The task is to find the pressure that brings the volume per atom of LiAlSi (half-Heusler) to 15.302 Å³, within 0.100 Å³, using r2SCAN in VASP. Our options for the calculation are 0, 2.5, 5, 7.5 and 10 GPa. Any answer has to be one of these.

Starting with 0 GPa, the result is 17.203 Å³. With the value too high, and given that pressure lowers the volume per atom, the next setting to try is 2.5 GPa. It gives 16.610 Å³. If the change were linear, the target would be at about 8.0 GPa. Nearest to that is 7.5 GPa, and the run there gives 15.662 Å³. From a linear estimate based on the last two runs, the target should be near 9.4 GPa, so the next run is at 10 GPa, the nearest available, giving 15.296 Å³. So we are within the tolerance of the target and can stop here.